## Identifying a crystal with the target electron affinity among single layers that contain sulfur

We search 11 single layers that contain sulfur for an electron affinity of 4.85 eV, within 0.07 eV, with one HSE06 calculation in VASP per candidate. Before the calculations, each structure was relaxed with PBE+D3(BJ). Previously calculated band gaps of the candidates are given in the table below.

```
candidate,band gap (eV)
TiS3,1.14
As2S3,2.91
HfS2,2.03
Pt3SnS8,2.32
Bi2Se2S,1.55
W3MoS8,2.46
Hf2TiSnS8,1.33
Al2SeS,2.87
TiS2,0.58
Hf3TiS8,1.51
ZrS2,1.92
```

Since earlier results for single layers that contain sulfur show that a larger band gap mostly goes with a smaller electron affinity, the choice follows this trend.

For the first candidate, Hf2TiSnS8, the electron affinity is 5.54 eV. Too high. The next candidate has a larger band gap: HfS2, at 2.03 eV, gives 4.90 eV. It is thus the crystal sought, identified after two runs.